## Controlling the uniaxial stress of CuAg (P2_1/m) with the strain along [001] under uniaxial stress: a worked exercise

The task is to find the strain along [001] under uniaxial stress that brings the uniaxial stress of CuAg (P2_1/m) to -0.6 GPa, within 0.1 GPa. Each run is a calculation with EAM in LAMMPS 22 Jul 2025. Runs are possible only at the settings -1.5, -0.75, +0.75 and +1.5 %.

At +0.75 %, the calculation gives 0.6 GPa. The value so far is too high. We know that more stretching needs more tensile stress. This tells us which side to search. The next setting is -1.5 %, and it gives -1.4 GPa. A linear estimate from the last two runs gives about -0.60 %. The nearest setting we can use is -0.75 %. There the value is -0.6 GPa. The tolerance is met. The search took three runs.